Calculations with PBE in ABINIT serve to determine the biaxial strain in the (001) plane at which Si2GeSn (Pmm2) reaches a mean nearest-neighbour distance of 2.474 Å, within 0.001 Å. The accessible settings are limited to -2.4, -1.6, -0.8 and 0 %, and no intermediate values can be run.

At -1.6 %, the first run gives 2.456 Å.
Physically, stretching a crystal usually moves its atoms apart. The value so far being too low, the next run uses 0 % and produces 2.474 Å.
This meets the target of 2.474 Å within the tolerance, and no further runs are needed after two runs.